Among 10 crystals of three elements, we seek one with an elastic constant C33 of 208.0 GPa within 20.0 GPa. The calculations use PET-OMat-S as implemented in UPET, one candidate at a time. The table gives the mean nearest-neighbour distance of the candidates, taken from earlier calculations.

```
candidate,structure,mean nearest-neighbour distance (Å)
TaCo2Ir,P4/mmm,2.6425
Mg2TeSe,R3m,2.6549
Mn3Fe3Ni4,P4/mmm,2.4932
Ta4VC5,R-3m,2.1982
LaOs3Sn2,P6/mmm,2.8161
LiMgBi,P4/nmm,2.9171
LiAl3Ni12,P4/mmm,2.4960
Nb2Cr2C3,I4/mmm,2.0678
KNaSi7,P3m1,2.6492
GeSn2N4,R3m,2.0373
```

Earlier results for crystals of three elements show that a larger mean nearest-neighbour distance mostly goes with a lower elastic constant C33. This trend guides the choice of candidates. We compute Mg2TeSe first and obtain 65.2 GPa. The result undershoots. A smaller mean nearest-neighbour distance should help, so we take Mn3Fe3Ni4 (2.4932 Å). It returns 206.3 GPa. The search is complete after two runs, as this crystal meets the target within the tolerance.